This search goes through 12 films that contain phosphorus for an ionisation energy of 4.970 eV, within 0.020 eV. PBEsol calculations in VASP 6.6.1 treat one candidate at a time. Known values of the mean nearest-neighbour distance, from earlier calculations:

| candidate | crystal structure | film | mean nearest-neighbour distance (Å) |
|---|---|---|---|
| In5P3N2(100) | Imm2 | 7.8 Å | 2.275 |
| Ga2SbP(11-20) | P3m1 | 6.1 Å | 2.409 |
| Al6Sb3AsP2(010) | Cm | 18.6 Å | 2.452 |
| Ga5SbAs2P2(010) | Cm | 4.0 Å | 2.353 |
| Ga2In2As3P(010) | Cm | 10.3 Å | 2.454 |
| Al4GaAs2P3(11-20) | R3m | 3.9 Å | 2.328 |
| In5As4P(100) | I-4m2 | 8.6 Å | 2.594 |
| AlInSbP(11-20) | P3m1 | 4.2 Å | 2.434 |
| GaIn2As2P(010) | Cm | 4.2 Å | 2.416 |
| Al3Ga2As4P(100) | I-4m2 | 6.0 Å | 2.418 |
| GaIn3As2P2(010) | Cm | 8.3 Å | 2.464 |
| Ga2AsP(010) | Cm | 11.7 Å | 2.356 |

Earlier results for films that contain phosphorus show that those with a larger mean nearest-neighbour distance mostly have a lower ionisation energy. This guides the choice of candidate. Starting with Ga2SbP(11-20) gives 5.029 eV. Since the value is too high, AlInSbP(11-20) is tried next for its larger mean nearest-neighbour distance of 2.434 Å. It gives 5.437 eV. The result of AlInSbP(11-20) is further from the target, not closer. So more than the mean nearest-neighbour distance is at work. The search goes on. Since the value is too high, GaIn3As2P2(010) is tried next for its larger mean nearest-neighbour distance of 2.464 Å. It gives 5.107 eV. The last result is too high. A larger mean nearest-neighbour distance points to In5As4P(100) (2.594 Å), which gives 4.958 eV. The result lies within the tolerance, so this is the crystal being sought.